# Determination of the strain along [11-20] under uniaxial stress at which Zr5AgSb3 (P6_3/mcm) attains a target uniaxial stress

For Zr5AgSb3 (P6_3/mcm), the strain along [11-20] under uniaxial stress giving a uniaxial stress of 1.23 GPa, with a tolerance of 0.30 GPa, was searched for. The calculations were carried out at the PBE level using VASP 6.6.1. Only the settings -1.6, -0.8, +0.8 and +1.6 % can be used for the runs.

The starting point was -0.8 %, for which -1.43 GPa was found. A value that is too low has been obtained up to this point. Since more stretching needs more tensile stress, the setting +0.8 % is selected next, and the result is 1.34 GPa. The target of 1.23 GPa is thus met within the tolerance, and the search is ended after two runs.